**Finding a crystal with a chosen work function among films that contain tellurium**

There are 13 films that contain tellurium to choose from. We want one whose work function is 4.819 eV, within 0.080 eV, and we calculate one candidate at a time with PBE in the unnamed plane-wave code. The mean nearest-neighbour distance of each candidate has been calculated before. These results are collected below.

```
candidate         crystal structure                    film  mean nearest-neighbour distance (Å)
InCd2Te3(001)                     –  9 Å, Cd at the surface                                 3.04
Pt3Te4(10-11)                  R-3m                  10.4 Å                                 2.63
Ta4InTe4Se4(001)              F-43m                   5.6 Å                                 2.64
PtSn3Te8(10-10)               P-3m1                   3.7 Å                                 2.85
Ti3TeS2(10-10)                    –  8 Å, Te at the surface                                 2.46
Cr2NiTe4(001)                  C2/m                  11.9 Å                                 2.62
Cd3TeS2(11-20)                P-3m1                   6.0 Å                                 2.75
SnPbTe2(010)                   C2/m                   6.9 Å                                 3.14
Cd2TeSe(110)                      –  8 Å, Te at the surface                                 2.81
B2Te5(100)                     I4/m                   4.0 Å                                 2.39
La2ScTaTe2(100)                   –  9 Å, Ta at the surface                                 2.92
CrNiTeSe(11-20)                   –  8 Å, Se at the surface                                 2.51
La2ScWTe2(100)                    –   9 Å, W at the surface                                 2.85
```

For films that contain tellurium, earlier results suggest a pattern. Where the mean nearest-neighbour distance is larger, the work function is mostly smaller. We let this guide the search.

The first candidate is Cr2NiTe4(001), which gives 4.616 eV. That is too low, so next we pick a crystal with a smaller mean nearest-neighbour distance: CrNiTeSe(11-20), at 2.51 Å. It gives 4.788 eV. The result lies within the tolerance, so we have found the crystal we wanted after two runs.